Using Quantum ESPRESSO 7.5 with LDA, I looked for the share of P replaced by As at which the mean nearest-neighbour distance of LaP (rock salt) came to 2.9711 Å, allowing a deviation of 0.0030 Å. The set of settings open to calculation was 0, 25, 50, 75 and 100 %, and nothing else.

Starting at 100 %, I got 3.0337 Å. The result from the first run, made at an end setting, was too high. Because no setting existed past that end, the search could only continue in one direction, and 50 % gave 3.0021 Å. A straight line through the last two runs reached the target at about 1 %. The nearest available setting was 0 %, which gave 2.9694 Å. That matched the target of 2.9711 Å within the tolerance, so I stopped.